# Screening crystals that contain tin for a target shear modulus

This search covers 11 crystals that contain tin. The target shear modulus is 51.4 GPa, within 3.0 GPa. Candidates are calculated one after the other with SevenNet-0 in SevenNet. Earlier calculations give the formation energy of each candidate. The table lists them.

| candidate | formation energy (eV/atom) |
|---|---|
| Ni3Ag2PdSn2 (Pm) | -0.10 |
| Mg2SiSnAs4 (I-4) | -0.32 |
| Mn2FeSnC (P4/mmm) | -0.06 |
| Hf2SiSnO8 (Pmmm) | -2.72 |
| Sn6O (P-31m) | -0.20 |
| Zr10Al3Sn3 (P-62m) | -0.48 |
| HfSiSn2O8 (Pmmm) | -2.26 |
| Mg3CdSiSnO8 (R3m) | -2.22 |
| CuAgHgSnTe4 (I-4) | -0.19 |
| Si3Ge5Sn2 (P3m1) | 0.05 |
| CdSi2SnO6 (C2/c) | -2.15 |

Earlier results for crystals that contain tin show a trend. Those with a higher formation energy mostly have a lower shear modulus. This guides the choice of candidates.

Start with Hf2SiSnO8. The run gives 93.4 GPa.

The result is too high. Next is a crystal with a higher formation energy: Mg2SiSnAs4, with -0.32 eV/atom. It gives 14.7 GPa.

The result is too low. Next is a crystal with a lower formation energy: CdSi2SnO6, with -2.15 eV/atom. It gives 37.0 GPa.

This is too low. The next choice is HfSiSn2O8, whose formation energy is lower, at -2.26 eV/atom. It gives 93.6 GPa.

Above the target. Next candidate: Mg3CdSiSnO8, with a higher formation energy of -2.22 eV/atom. Result: 52.3 GPa.

The candidate Mg3CdSiSnO8 gives 52.3 GPa, which meets the target of 51.4 GPa. The search used five runs.